The search concerns ZrVW (Imma) and asks which strain along [001] under uniaxial stress brings its volume per atom to 17.103 Å³, within 0.007 Å³. The answer is obtained from PBEsol calculations in VASP. Calculations are available only at -1.2, 0, +1.2 and +2.4 %.

The search begins at 0 %, where the result is 17.053 Å³.

The value obtained so far is too low. Since stretching a crystal usually gives it more volume, the next setting is +1.2 %, which gives 17.104 Å³.

This is within the tolerance of the target, and the search ends here.

Interpolated between the calculated points, exactly 17.103 Å³ would be attained at about +1.18 %.